Here the search runs over 11 crystals that contain zinc, seeking an elastic constant C11 of 85.5 GPa within 3.0 GPa. We compute one candidate at a time, with r2SCAN in GPAW 26.7.0. From earlier calculations, the candidates have these values of volume per atom:

| candidate | structure | volume per atom (Å³) |
|---|---|---|
| LiZnP | half-Heusler | 15.5 |
| LiZn2Rh | Heusler | 13.3 |
| ZnCd3Te4 | P-43m | 33.2 |
| HfZn3Ga3 | R-3m | 17.8 |
| ZnCdSe2 | R3m | 25.6 |
| ZnHgS2 | P6_3mc | 22.6 |
| Sc2ZnPd | Heusler | 18.2 |
| ZnTe | rock salt | 23.4 |
| ZnCdTe2 | P-4m2 | 31.5 |
| ZnIn | CsCl type | 20.6 |
| ZnTe | wurtzite | 28.4 |

Earlier results for crystals that contain zinc show that those with a larger volume per atom mostly have a lower elastic constant C11. This guides the choice of the next candidate.

1. We start with LiZnP, whose elastic constant C11 comes out as 137.8 GPa.
2. Too high. The next candidate, ZnTe (rock salt), has a larger volume per atom (23.4 Å³) and gives 103.7 GPa.
3. The linear estimate from the last two results places the target near a volume per atom of 27.6 Å³. The closest remaining candidate is ZnTe (wurtzite), at 28.4 Å³, which yields 86.4 GPa.

Since the result lies within the tolerance, this is the crystal sought and no further candidates need checking.